The aim is to find which of 11 crystals that contain bromine has a volume per atom of 25.586 Å³ within 1.000 Å³. Calculations with CHGNet 0.3.0 in the chgnet package treat the candidates one after the other. All candidates come with a known mean atomic mass, given in the following table.

| candidate | mean atomic mass (u) |
|---|---|
| CuBr (zinc blende) | 72 |
| Li6Br3N (I4/m) | 30 |
| TlBr (zinc blende) | 142 |
| Mg4PBr5 (P-62m) | 53 |
| Cs2SnPbBr6 (P4/mmm) | 107 |
| CaBrCl (half-Heusler) | 52 |
| Ca2Fe2BrClO4 (Cm) | 37 |
| KBr (rock salt) | 60 |
| K2IBr (P4/mmm) | 71 |
| RbBr (rock salt) | 83 |
| LiBr (wurtzite) | 43 |

For crystals that contain bromine, a higher mean atomic mass mostly goes with a larger volume per atom in earlier results. We use this trend to choose the next candidate.

For K2IBr, the first candidate, the calculation gives 36.769 Å³. The result lies above the target, which points to Ca2Fe2BrClO4 with its lower mean atomic mass of 37 u. It yields 17.448 Å³. A linear estimate from the last two results places the target near a mean atomic mass of 51 u. The nearest remaining candidate, CaBrCl with 52 u, yields 28.130 Å³. Since the result is too high, the next candidate has a lower mean atomic mass. LiBr (43 u) gives 25.699 Å³. This makes it the crystal sought, and the search stops here.